# Finding the biaxial strain in the (010) plane that gives Mg5ZnO6 (C2/m) a chosen in-plane stress

The in-plane stress of Mg5ZnO6 (C2/m) is to reach −5.402 GPa within 0.500 GPa. The biaxial strain in the (010) plane needed is found by calculations with rigid-ion Morse in LAMMPS 22 Jul 2025. Runs are possible only at -1.5, -0.75, +0.75 and +1.5 %.

First run at +1.5 % gives 4.959 GPa.
As more stretching needs more tensile stress, a value that is too high points to −0.75 %. That run gives −2.644 GPa.
A straight line through the last two results points to about −1.57 %. The nearest setting, −1.5 %, gives −5.436 GPa.
The search is complete after three runs, as this result lies within tolerance.